The question here is which of 10 crystals that contain indium has a formation energy of -2.12 eV/atom, to within 0.07 eV/atom. I calculated the formation energy of the candidates one after another with PBEsol, using VASP.

From earlier calculations, I compiled the mean nearest-neighbour distance of all candidates, as listed below.

| candidate | structure | mean nearest-neighbour distance (Å) |
|---|---|---|
| Y6ScInN8 | R-3m | 2.38 |
| Al2In2SbAs5 | R3m | 2.56 |
| InSi | I-4m2 | 2.76 |
| InBO3 | R-3c | 1.54 |
| AlGaIn8As10 | Pm | 2.58 |
| Al3Ga2InN6 | P3m1 | 1.92 |
| Ga3In2N5 | R-3m | 2.18 |
| InSbTe2S | Cm | 2.77 |
| Sc3GaInN5 | I4mm | 2.17 |
| In2CuS4 | spinel | 2.37 |

The choice of candidates was guided by earlier results for crystals that contain indium, in which a larger mean nearest-neighbour distance was mostly accompanied by a higher formation energy.

I started the search with Y6ScInN8, whose formation energy came out as -1.64 eV/atom. The result lies above the target, which calls for a smaller mean nearest-neighbour distance. I took Sc3GaInN5, at 2.17 Å, and its calculation gave -1.20 eV/atom. The calculation for Sc3GaInN5 departs from the rule of thumb, moving away from the target. Other factors besides the mean nearest-neighbour distance evidently play a role. I proceeded with the search. With the result too high, I selected Al3Ga2InN6, which has a smaller mean nearest-neighbour distance of 1.92 Å. It yielded -0.91 eV/atom. The result for Al3Ga2InN6 moved away from the target, contrary to the rule of thumb, so the mean nearest-neighbour distance is evidently not all that matters. I continued the search nonetheless. With the result too high, I selected InBO3, which has a smaller mean nearest-neighbour distance of 1.54 Å. It yielded -2.13 eV/atom. This crystal is therefore the one I was looking for.